Density of TiSe (NiAs type) as a function of biaxial strain in the (0001) plane

At which biaxial strain in the (0001) plane does TiSe (NiAs type) attain a density of 6.386 g/cm³, to within 0.020 g/cm³? This was determined from rev-vdW-DF2 calculations performed with VASP. Calculations are available only at the following settings: -2.4, -1.2, 0, +1.2 and +2.4 %.

The search started at 0 % with a result of 6.191 g/cm³. Because stretching a crystal usually lowers its density, a value that is too low indicates on which side the target lies. The next run was therefore made at −1.2 % and yielded 6.288 g/cm³. The straight line through the last two points meets the target at roughly −2.4 %. We therefore ran −2.4 %, the nearest available setting, and obtained 6.390 g/cm³. This lies within the tolerance of the target value, and the search therefore stops here.